A search was made for the biaxial strain in the (0001) plane that brought the density of YSc2InN4 (R3m) to 5.690 g/cm³, within 0.010 g/cm³, using calculations with PBE in VASP. Runs were possible only at the following settings: -0.75, 0, +0.75 and +1.5 %.

At 0 %, the initial calculation yielded 5.717 g/cm³. The current value was too high, and because stretching a crystal usually lowers its density, the search turned to the side this implied. At +1.5 % the result was 5.589 g/cm³.

Since the target fell between the values at 0 % and +1.5 %, an intermediate setting, +0.75 %, was chosen next. The result was 5.652 g/cm³. The search therefore found no suitable setting. Of the two neighbouring settings 0 % and +0.75 %, whose results lay on either side of the target of 5.690 g/cm³, 0 % was closer, with 5.717 g/cm³. Linear interpolation gave an estimate of about +0.31 %.